The question is at which uniaxial strain along x the pressure of ZnO (wurtzite) reaches -2.2 GPa, within 0.1 GPa. This is answered by calculations with PBE in the unnamed code. Calculations can be carried out at +0.6, +1.2, +1.8, +2.4 and +3 % only.

The initial run was done at +2.4 % and yields -3.0 GPa. The value so far is too low. Since stretching a crystal lowers the pressure in it, the next run uses +1.8 %, which gives -2.2 GPa. The result is close enough to the target of -2.2 GPa, and two runs were needed in total.